### Step by step: screening crystals that contain cobalt for their density

We want to find, among 9 crystals that contain cobalt, a crystal with a density of 7.723 g/cm³, allowing 0.200 g/cm³ either way. The density is calculated for one candidate after another with rVV10 in the unnamed plane-wave code. Before starting, it helps to list what we already know: the mean atomic mass of every candidate.

```
candidate           mean atomic mass (u)
CoSBr (Pmmn)                       56.97
CoPd5I2 (I4/mmm)                  105.60
Co2CCl2 (P-3m1)                    40.16
CoCuH4O4 (P-1)                     19.05
CoPS3 (C2)                         37.22
CdCoSe2 (P-4m2)                    82.32
TaCoTe2Se2 (P-6m2)                108.84
CoPS3 (C2/m)                       37.22
TiCoCl6 (R3)                       39.94
```

Earlier results tell us something helpful about crystals that contain cobalt: those with a higher mean atomic mass mostly have a higher density. We let this guide the search.

1. First up is CoPS3 (C2), for which we obtain 3.424 g/cm³.
2. The result is below the target. Following the rule of thumb, we move to a higher mean atomic mass and choose TaCoTe2Se2 (108.84 u), which gives 7.680 g/cm³.

This is within the tolerance of the target, so this crystal is the one we were looking for.